This section searches 13 crystals that contain titanium for one with a band gap of 4.91 eV, within 0.20 eV, calculating one candidate at a time with HSE06+D3(BJ) in the unnamed code. All calculations use structures relaxed beforehand with PBE. The mean atomic mass, already known, is listed for each candidate below.

| candidate | structure | mean atomic mass (u) |
|---|---|---|
| TiSiO4 | P4_122 | 23.32 |
| Hf3TiSe8 | Pmm2 | 101.26 |
| TiTaN2 | P-6m2 | 64.21 |
| Hf3TiS8 | Pmm2 | 69.98 |
| ZrHfTi2O8 | Pmmm | 41.12 |
| TiSiO4 | Pmma | 23.32 |
| BaCaTi2O6 | P4/mmm | 36.91 |
| Hf3TiO8 | Pmm2 | 59.28 |
| Zr3TiO8 | Pmm2 | 37.46 |
| Ti2Sn3O10 | Cmmm | 40.79 |
| TiTaN2 | Imm2 | 64.21 |
| BaTiO3 | Amm2 | 46.64 |
| TiSiC2 | Cm | 24.99 |

Among crystals that contain titanium, a higher mean atomic mass has mostly gone with a smaller band gap in earlier results, and the search uses this as a guide.

For TiTaN2 (P-6m2), the first candidate, the result is 0.00 eV. Too low. Moving to a lower mean atomic mass, the next choice is TiSiO4 (Pmma) (23.32 u), which yields 4.92 eV. Since the result falls within the tolerance of the target, this crystal is the answer and the search ends.